**Screening crystals that contain cadmium for a wanted mean nearest-neighbour distance**

Using SIESTA 5.4.2 with PBE, candidates among 14 crystals that contain cadmium are calculated one by one until one has a mean nearest-neighbour distance of 2.92 Å, within 0.03 Å. For each candidate the table gives the mean atomic mass, which is known beforehand.

| candidate | structure | mean atomic mass (u) |
|---|---|---|
| CdPtCl6 | R-3 | 65.02 |
| CdSnP2 | P3m1 | 73.27 |
| Zn4Cd4TeSeS6 | Fmm2 | 69.38 |
| Cd3TeSeS | Cc | 95.98 |
| SrCd | CsCl type | 100.02 |
| AlCdAuS4 | R3m | 66.37 |
| Cd2TeSe | R3m | 107.85 |
| CdSnS2 | R-3m | 73.81 |
| CsNaCd8Bi6 | Pmmm | 144.32 |
| CdAg | WC type | 110.14 |
| Cd2GeSnO6 | R3 | 51.22 |
| HgCdSe2 | P3m1 | 117.74 |
| LaCdCuPd | F-43m | 105.32 |
| MgCdCu4Si2Se8 | Pm | 67.43 |

Among crystals that contain cadmium, a higher mean atomic mass mostly goes with a larger mean nearest-neighbour distance, according to earlier results. The choice follows this.

Beginning with Cd2GeSnO6 gives 2.03 Å.

The result is below target. Next comes HgCdSe2, whose mean atomic mass is higher at 117.74 u, and it gives 2.70 Å.

Drawing a straight line through the two latest points gives a mean atomic mass of roughly 139.58 u. CsNaCd8Bi6, with 144.32 u, is nearest and yields 3.14 Å.

Closest so far: HgCdSe2, at 2.70 Å. The search rule and the results point to a mean atomic mass from 117.74 u to 144.32 u for the wanted crystal, and no untried candidate has one in that range. Search closed after three runs with no crystal found.